# Finding a target shear modulus among crystals that contain tin

You wanted to know which of the 10 crystals that contain tin has a shear modulus of 14.6 GPa, within 1.0 GPa. Since the shear modulus has to be calculated for one candidate at a time, I ran them one after another with MACE-MPA-0 in MACE 0.3.16. Each candidate's mean nearest-neighbour distance was already available from earlier calculations, and the table below lists them.

```
candidate            mean nearest-neighbour distance (Å)
Zn3CdSiSnO8 (R3m)                                   1.91
Si4Sn5C3 (Cm)                                       2.08
ZnSnO2 (C2/m)                                       2.13
Si6GeSn2C3 (Cm)                                     2.07
Hf4Cd3SnO12 (Im-3)                                  2.16
Ge4SnC (P2_1)                                       2.19
In2Au2SnSb (Amm2)                                   2.91
MgSn2PbO6 (R3)                                      2.13
Co2Ag5Pd2Sn3 (P3m1)                                 2.68
Li9Sn4 (P6_3/mmc)                                   2.80
```

In earlier results for crystals that contain tin, the ones with a larger mean nearest-neighbour distance mostly have a lower shear modulus, so I picked candidates with that in mind.

The first candidate was Ge4SnC, with a shear modulus of 24.7 GPa. Being too high, the result pointed to a crystal with a larger mean nearest-neighbour distance. That was Co2Ag5Pd2Sn3, at 2.68 Å, with a result of 14.6 GPa. That matches 14.6 GPa, so this crystal is the one the search was after.